We search 11 crystals of space group Pm for a volume per atom of 10.5 Å³, within 0.5 Å³, using PBEsol calculations in Quantum ESPRESSO, one candidate after another.

Below, the known mean atomic mass of each candidate is listed:

```
candidate      mean atomic mass (u)
KAuH2O2                          45
CaHfTiPbO6                       57
AlGa7As5P3                       61
ZrHf2TiSi4                       76
AlGaO3                           29
Ta2WCN2                          98
BaPbC2S2N2Cl2                    53
Ga2In2SbAs2P                     84
NaAuH2O2                         42
Sc2GaBN4                         28
VCrB7C                           19
```

The choice is guided by earlier results for crystals of space group Pm, where a larger volume per atom is mostly found together with a higher mean atomic mass.

1. The search begins with Ta2WCN2, whose volume per atom is 11.2 Å³.
2. The result is too high, so the search moves to a lower mean atomic mass. For Ga2In2SbAs2P, with 84 u, the value is 26.1 Å³.
3. Moving to Ga2In2SbAs2P took the value away from the target. Since mean atomic mass does not tell the whole story, the search continues. With the value above the target, VCrB7C is chosen for its lower mean atomic mass of 19 u. It yields 7.3 Å³.
4. Drawing a straight line through the last two results gives a mean atomic mass of about 30 u. The closest remaining candidate is AlGaO3, at 29 u, which gives 9.7 Å³.
5. Too low. A higher mean atomic mass is needed, so NaAuH2O2 (42 u) is next, giving 10.8 Å³.

That is within the tolerance, so this crystal is the answer, found after five runs.